## The density of crystals of space group P-42_1m and the search for a target value

This search looked for a crystal among 11 crystals of space group P-42_1m with a density of 7.106 g/cm³, within 0.200 g/cm³. The density was computed one candidate at a time, with PBE in VASP.

The known mean atomic mass of the candidates is listed in the next table.

| candidate | mean atomic mass (u) |
|---|---|
| HfTiN | 80.1 |
| MnCu2SnSe2S2 | 65.4 |
| HfGeO4 | 52.5 |
| HfVO4 | 48.9 |
| SnSiO4 | 35.1 |
| PtIrO4 | 75.2 |
| CaHfTiPbO6 | 57.0 |
| ZrGeO4 | 38.0 |
| Ta2VO6 | 56.5 |
| Y2Si3P4O3 | 36.2 |
| WO3 | 58.0 |

Among crystals of space group P-42_1m, a higher mean atomic mass had mostly come with a higher density in earlier results, so this trend was followed when picking candidates.

1. I started with PtIrO4, which gave 11.217 g/cm³.
2. Because the result was too high, the search turned to a lower mean atomic mass. HfVO4, with a mean atomic mass of 48.9 u, gave 7.162 g/cm³.

This matched the target of 7.106 g/cm³, and the search was stopped.